Using the pressure to bring the density of WMoS4 (C2/m) to a wanted value

For WMoS4 (C2/m), we look for the pressure at which the density comes to 7.145 g/cm³, allowing a deviation of 0.020 g/cm³. Each run uses PET-OMAD-S+D3(BJ) in UPET 0.3.1. Calculations are available only at the following settings: 0, 1.5, 3 and 6 GPa.

A first calculation at 0 GPa returns 6.885 g/cm³.

Physics tells us that pressure raises the density. With the current value too low, the search moves to 3 GPa, which gives 7.136 g/cm³.

Here the result meets the target within the tolerance, and the search is complete after two runs.